# Finding the pressure at which Li2CuCl3 (P-3m1) reaches a given mean nearest-neighbour distance

Consider Li2CuCl3 (P-3m1). Calculations with WC in SIESTA are used to find the pressure at which its mean nearest-neighbour distance equals 2.471 Å, to within 0.008 Å. Runs are available only at 0, 3, 6 and 9 GPa, and no intermediate settings may be used.

A first calculation at 6 GPa yields 2.450 Å.

So far the value is too low. Since pressure usually brings the atoms closer together, the next setting should lie on the side that corrects this, and we therefore try 3 GPa, which gives 2.489 Å.

The target of 2.471 Å falls between the results for 3 GPa and 6 GPa, two neighbouring settings, and neither of these results lies within the tolerance. The nearer is 3 GPa, at 2.489 Å. If the result changed linearly between the two settings, the target would be reached at about 4.4 GPa.